# Search over biaxial strain in the (0001) plane for a prescribed strain normal to the plane of BaO (NiAs type)

The question is at which biaxial strain in the (0001) plane the strain normal to the plane of BaO (NiAs type) equals -0.39 %, to within 0.04 %. It is answered by PBE+D3(BJ) calculations carried out in GPAW. Runs are available only at the following settings: -1, -0.5, +0.5 and +1 %.

The first run is made at -1 % and gives 0.41 %. As a crystal that is stretched in a plane usually gets thinner across it, a value that is too high indicates on which side to continue. The next run uses +0.5 % and yields -0.20 %. From a linear estimate the target lies at about +0.97 %. At +1 %, the nearest available setting, the value is -0.38 %. The result agrees with the target of -0.39 % within the tolerance. The search is complete after three runs.